Biaxial strain in the (10-10) plane required for a target density in Cs2Zn2Br3Cl3 (P-6m2)

For Cs2Zn2Br3Cl3 (P-6m2), the biaxial strain in the (10-10) plane is varied until the density is within 0.01 g/cm³ of 3.73 g/cm³. The runs use PBE in VASP. No runs can be made at settings other than -1.2, 0, +1.2 and +2.4 %.

Starting at 0 %, the result is 3.86 g/cm³.
The last result is too high. Given that stretching a crystal usually lowers its density, the search moves to +2.4 %. This setting yields 3.73 g/cm³.
This is within the tolerance, and the search ends here.